This entry determines, by TPSS calculations in VASP, the share of P replaced by As at which Mg2PBr (P-6m2) attains a lattice parameter c of 5.447 Å within 0.005 Å. For this question I am restricted to runs at 0, 33.3, 66.7 and 100 %.

At 100 % the result is 5.477 Å.

I began at an extreme setting, and the value came out too high. That leaves the settings on a single side, and of these I take 33.3 % next. The result is 5.410 Å.

The linear estimate through the last two points is 70 %. Taking the nearest available setting, 66.7 %, I obtain 5.445 Å.

This meets the target of 5.447 Å within the tolerance, so no further run is needed.